**Finding among crystals of three elements a crystal with a target effective electron mass**

The target was an effective electron mass of 0.30 mₑ, with a tolerance of 0.01 mₑ, and the candidates were 9 crystals of three elements. Each run used LDA in CP2K 2026.2 and covered a single candidate. Before these calculations, the crystal structures had been relaxed with PBE. Before the search, we gathered the minimum direct gap of each candidate from earlier calculations:

| candidate | structure | minimum direct gap (eV) |
|---|---|---|
| ScIn3O6 | P-3m1 | 1.09 |
| InCu7O4 | C2/m | 0.69 |
| Al5AsP4 | R3m | 2.16 |
| LaY5O9 | Cm | 3.85 |
| MgZn7O8 | R3m | 0.67 |
| AlInO3 | P6_3/mmc | 2.32 |
| Ga3InP4 | R3m | 0.62 |
| ScInO3 | R-3 | 3.11 |
| In2SeS | Pmn2_1 | 1.30 |

Earlier data on crystals of three elements showed a larger minimum direct gap mostly paired with a larger effective electron mass. The next candidate was chosen with this in mind.

We began with InCu7O4 and obtained 0.22 mₑ.

The last value fell short of the target, so ScIn3O6, with its larger minimum direct gap of 1.09 eV, was calculated next, giving 0.22 mₑ.

Since the value was below the target, the search moved to a larger minimum direct gap with In2SeS, at 1.30 eV, which gave 0.30 mₑ.

With the value inside the tolerance around the target of 0.30 mₑ, this crystal was the answer, found after three runs.